### Tuning the Young's modulus of AlIr (CsCl type) through the share of Ir replaced by Rh

The aim of this part of the work was to locate the share of Ir replaced by Rh for which the Young's modulus of AlIr (CsCl type) equals 274 GPa within a tolerance of 2 GPa. The calculations were carried out with PET-OMAD-S in UPET. Since runs are possible only at 0, 25, 50, 75 and 100 %, the answer is restricted to these values.

The first calculation, at 25 %, gives 284 GPa.

Being too high, this result called for a second run to establish the direction of change. At 50 %, we obtain 275 GPa. This is close enough to the target of 274 GPa to fall within the tolerance, which ended the search.